**Search over biaxial strain in the (10-10) plane for the target volume per atom of LaYO3 (P3m1)**

For LaYO3 (P3m1), the biaxial strain in the (10-10) plane is varied until the volume per atom equals 15.150 Å³ within 0.009 Å³. Each run is a PBE calculation in GPAW. Runs are available only at the following settings: -1.5, -1, -0.5 and 0 %.

Run 1 at 0 %: 15.222 Å³.

Stretching a crystal usually gives it more volume. With the value too high, this points to -1 % as the next setting. Result: 15.128 Å³.

Since the target falls between the values at -1 % and 0 %, -0.5 % is chosen next. Result: 15.175 Å³.

The results for the adjacent settings -1 % and -0.5 % enclose 15.150 Å³, yet each lies outside the tolerance. The closest result belongs to -1 % and amounts to 15.128 Å³. Joining the two results by a straight line gives an estimate of about -0.77 % for the target.